# Screening crystals of four elements for a set value of minimum direct gap

Candidates from a set of 9 crystals of four elements are calculated in turn, with BLYP in VASP 6.6.1, until one has a minimum direct gap within 0.10 eV of 3.35 eV. The structures used here are those obtained by relaxation with r2SCAN.

Known values of mean atomic mass for the candidates are listed below.

| candidate | structure | mean atomic mass (u) |
|---|---|---|
| LaAl2BiO6 | I-42m | 49.78 |
| LaAl2AsO6 | R32 | 36.38 |
| LaScAl2O6 | R32 | 33.38 |
| Mg2ZnCd3S6 | P2/m | 53.63 |
| ZnAu2SiS4 | I-42m | 76.96 |
| Mg2Zn4Se3S3 | P3m1 | 53.60 |
| Zn3Cd2Te3Se2 | Cm | 96.17 |
| BaNa2SiTe4 | I-42m | 90.22 |
| HfZnAu2S4 | I-42m | 95.76 |

Earlier results for crystals of four elements show that those with a higher mean atomic mass mostly have a smaller minimum direct gap. This guides the choice.

1. The search starts with Mg2ZnCd3S6, which gives 0.91 eV.
2. A value below the target calls for a lower mean atomic mass. The choice is LaScAl2O6, whose mean atomic mass is 33.38 u, and its result is 3.76 eV.
3. A linear estimate places the target at a mean atomic mass of about 36.29 u. Among those not yet calculated, LaAl2AsO6 comes closest with 36.38 u. It yields 1.26 eV.

The search yields no result. By the rule of the search and the values obtained so far, the required mean atomic mass is between 33.38 u and 36.38 u. The candidates not yet tried all fall outside this range. The closest value, 3.76 eV, belongs to LaScAl2O6.